I look among 10 crystals of space group R-3m for one with a band gap of 0.6 eV within 0.1 eV, calculating each candidate in turn with PBE+D3(BJ) in GPAW. The table gives the formation energy of each candidate, taken from earlier calculations.

| candidate | formation energy (eV/atom) |
|---|---|
| CdPtF6 | -1.549 |
| CdPtCl6 | -0.743 |
| Bi2TeSe2 | -0.310 |
| Ta2Mo2O11 | -2.366 |
| MgCdS2 | -1.111 |
| Ta2W2O11 | -2.437 |
| K2Sn2O3 | -1.517 |
| NiBr2 | -0.587 |
| CdPtBr6 | -0.644 |
| Bi3SbS6 | -0.449 |

In earlier results for crystals of space group R-3m, the band gap mostly falls as the formation energy rises, so a higher formation energy points to a smaller band gap. I picked candidates on that basis.

For CdPtCl6, the first candidate, I get 1.7 eV. Too high, so next comes Bi2TeSe2 with a higher formation energy of -0.310 eV/atom, giving 0.5 eV. With this result, the search is complete. This is the crystal I was after.